The question was which of 9 crystals that contain tin has a band gap of 0.7 eV, to within 0.1 eV. I calculated the band gap for one candidate at a time with RPBE+D3 in VASP 6.6.1. Earlier calculations already give us the mean nearest-neighbour distance for every candidate, listed here:

```
candidate         structure  mean nearest-neighbour distance (Å)
SrSnP                P4/nmm                                2.690
MgSnO2                 P4mm                                2.076
ZnSnN2                P-6m2                                2.003
LiSnP                P4/nmm                                2.484
SnO2                 rutile                                2.091
BaSnO3     cubic perovskite                                2.274
SnO2                 C222_1                                1.962
SnO2                 P3_221                                1.978
MgCu4Sn               F-43m                                2.620
```

Earlier results for crystals that contain tin show that those with a larger mean nearest-neighbour distance mostly have a smaller band gap, and I used that to guide the choice.

SnO2 (P3_221) was calculated first and gave a band gap of 1.8 eV.

With the result too high, I turned to BaSnO3, which has a larger mean nearest-neighbour distance (2.274 Å), and obtained 0.3 eV.

The value falls short, which calls for a smaller mean nearest-neighbour distance. SnO2 (rutile), with 2.091 Å, gave 0.7 eV.

This crystal fits the target, so no further candidates needed checking.